In this exercise, the effective hole mass of 10 crystals that contain indium is calculated one at a time with PBE in PySCF until one comes within 0.020 mₑ of 0.533 mₑ. Known from earlier calculations, the band gap of each candidate is given in the following table.

| candidate | structure | band gap (eV) |
|---|---|---|
| Al2GaInN4 | P3m1 | 1.2 |
| Al3InN4 | Pm | 2.1 |
| InP | zinc blende | 0.4 |
| AlInB2N4 | P3m1 | 0.7 |
| In2TeSe | Pmn2_1 | 0.6 |
| ScInN2 | Pmmn | 1.7 |
| Al3In3SbAs3P2 | P31m | 0.6 |
| AlGaInAsP2 | Pmm2 | 1.0 |
| KIn2AgS4 | I-4 | 0.9 |
| AlIn2AsP2 | P3m1 | 0.4 |

To pick the next candidate, we use a trend seen in earlier results for crystals that contain indium: a larger band gap mostly comes with a larger effective hole mass.

First, KIn2AgS4 is calculated, giving 2.390 mₑ.

Too high. A smaller band gap is needed, so InP (0.4 eV) is next, giving 0.088 mₑ.

With the value below the target, AlInB2N4 is chosen for its larger band gap of 0.7 eV. It yields 0.613 mₑ.

With the value above the target, In2TeSe is chosen for its smaller band gap of 0.6 eV. It yields 0.538 mₑ.

This crystal matches the target of 0.533 mₑ within the tolerance, so it is the one we were looking for.